The aim of this search is to find the strain along [110] under uniaxial stress at which the maximum zone-centre phonon frequency without LO shift of TeSe (P4/mmm) reaches 152.09 cm⁻¹, within 0.80 cm⁻¹. Each run is a PBEsol calculation in the unnamed plane-wave code. No run can be made at settings other than -2.25, -1.5, -0.75 and 0 %.

The search starts at −1.5 %, where the result is 154.37 cm⁻¹. This is above the target, and a single run does not show which way to move, so a second run is made at −2.25 %. It gives 160.05 cm⁻¹. The last step increased the distance to the target, so the next setting, −0.75 %, lies on the other side. It gives 150.53 cm⁻¹. The target of 152.09 cm⁻¹ lies between the results for −1.5 % and −0.75 %, which are neighbouring settings, but neither result is within the tolerance. The closest is −0.75 %, with 150.53 cm⁻¹. A straight line between the two results reaches the target at about −1.05 %.